The aim is to identify, among 11 crystals of space group P6/mmm, a crystal whose elastic constant C44 is 176 GPa within 8 GPa. Calculations with r2SCAN in the unnamed code are performed on one candidate at a time.

Previous calculations have established the mean nearest-neighbour distance of each candidate, and these values are summarized in the table.

```
candidate	mean nearest-neighbour distance (Å)
TaB2	1.9999
LaCu2	2.7040
CaCu5	2.5514
NbB2	2.0081
TiB2	1.9562
LiPt5	2.7096
NaHg2	3.0391
HfAl2	2.6979
CdRe3Ge2	2.6259
CaPd5	2.7294
ZrBe5	2.2511
```

For crystals of space group P6/mmm, the elastic constant C44 has been found in most cases to decrease as the mean nearest-neighbour distance increases, which informs the selection of the next candidate. For TiB2, the first candidate, the elastic constant C44 is found to be 266 GPa. Since the value exceeds the target, the search turns to a crystal with a larger mean nearest-neighbour distance, namely ZrBe5 (2.2511 Å). The result is 170 GPa. This crystal thus satisfies the condition of the search, which ends here.